Adjusting the biaxial strain in the plane normal to [001] to obtain a target volume per atom for CoP (Pnma)

Calculations with PBEsol in the unnamed code were used to establish the biaxial strain in the plane normal to [001] at which CoP (Pnma) attained a volume per atom of 11.43 Å³, with a tolerance of 0.03 Å³. The grid of settings comprised -0.27, 0, +0.27, +2.66 and +4.01 % only.

The initial setting was 0 %, giving 11.06 Å³. The result was too low. It is known that stretching a crystal usually gives it more volume. The search therefore moved to +2.66 %, and this run gave 11.41 Å³. This was within the tolerance, and the search ended.